## Target uniaxial stress of CdH2O2 (Cm): determination of the required strain along [100] under uniaxial stress

Sought is the strain along [100] under uniaxial stress at which CdH2O2 (Cm) has a uniaxial stress of −0.7 GPa, within 0.1 GPa. Calculations with LDA in VASP 6.6.1 are used. The settings available for runs are limited to -2, -1, +1 and +2 %.

The calculation at +2 % yields 0.8 GPa. It is known that more stretching needs more tensile stress. With the current value too high, +1 % was therefore chosen next, and 0.4 GPa was obtained. A linear estimate from the last two runs puts the target near −1.8 %. At −2 %, the closest setting available, −0.7 GPa is obtained. Since the target is reached within the tolerance, the search is complete.

The runs are summarised in the following table, in order of execution.

| strain (%) | uniaxial stress (GPa) |
|---|---|
| 2 | 0.8 |
| 1 | 0.4 |
| −2 | −0.7 |